We want to find the biaxial strain in the (010) plane at which Zr3HfC4 (C2/m) has a density of 8.01 g/cm³, give or take 0.04 g/cm³. To find it, we run PBE calculations in VASP. The available settings are limited to -3, -1.5, 0, +1.5 and +3 %.

The first run, at -1.5 %, gives 8.21 g/cm³. Our current value is too high, and stretching a crystal usually lowers its density. The search therefore moves to 0 %, which gives 8.03 g/cm³. This is close enough to the target, and no further runs are needed.